**Adjusting the volume per atom of BaZrAl2O6 (R32) by pressure**

Calculations with r2SCAN in VASP 6.6.1 are carried out at several settings of pressure in order to determine where the volume per atom of BaZrAl2O6 (R32) reaches 10.50 Å³, within 0.03 Å³. The set of admissible settings is restricted to 0, 3, 6 and 12 GPa.

Starting at 0 GPa, the value obtained is 10.83 Å³.

With the value too high, the relation that pressure lowers the volume per atom determines the side on which to continue. The run at 6 GPa returns 10.49 Å³.

The deviation from 10.50 Å³ is within the tolerance. The search is therefore complete after two runs.